## Finding the strain along [110] under uniaxial stress that gives ZrN (rock salt) the wanted volume per atom

The question is simple to state: what strain along [110] under uniaxial stress gives ZrN (rock salt) a volume per atom of 11.72 Å³, to within 0.01 Å³? Calculations with PBEsol in the unnamed plane-wave code provide the answer. For this question, I am limited to -2.4, -1.6, -0.8 and 0 %.

The first run, at 0 %, gives 11.79 Å³.

My result is too high at this point. Since stretching a crystal usually gives it more volume, the next setting should be −1.6 %. It gives 11.72 Å³. The result is close enough to the target, so I end the search after two runs.